The aim is to find the strain along [010] under uniaxial stress at which the band gap of MgGa2O4 (Imma) reaches 5.16 eV, within 0.01 eV. This is determined by a series of GLLB-SC calculations in GPAW. All structures were first relaxed using r2SCAN, and the present calculations were performed on these relaxed structures. Calculations are available only at the following settings: -2.4, -1.6, -0.8 and 0 %.

At 0 %, the initial calculation yields 5.11 eV.

The initial calculation was made at an extreme setting and produced a value below the target. This leaves only settings on one side, and the search proceeds to -1.6 %, for which the result is 5.21 eV.

A linear estimate from the last two runs places the target near -0.80 %. The closest setting available is -0.8 %, which yields 5.16 eV.

The result lies within the tolerance, so the search is concluded.

All runs of this study are tabulated below in the order of their execution.

```
strain (%)	band gap (eV)
0	5.11
-1.6	5.21
-0.8	5.16
```